### Mg2CdAg (Heusler) and pressure: a step-by-step search for a wanted Fermi velocity

This search asks which pressure gives Mg2CdAg (Heusler) a Fermi velocity of 13.301 ×10⁵ m/s, with a tolerance of 0.020 ×10⁵ m/s. The answer comes from a series of calculations with WC in SIESTA 5.4.2. Only 0, 2, 4 and 8 GPa are available as settings for the runs, and any answer must be chosen from among them.

The first run is made at 8 GPa and gives a value of 13.444 ×10⁵ m/s.

Since the first run sat at the edge of the available settings and its value was too high, all remaining candidates lie on one side. Of these, 4 GPa comes next, and it gives 13.302 ×10⁵ m/s.

That result is close enough to the target, 13.301 ×10⁵ m/s, and the search ends after two runs.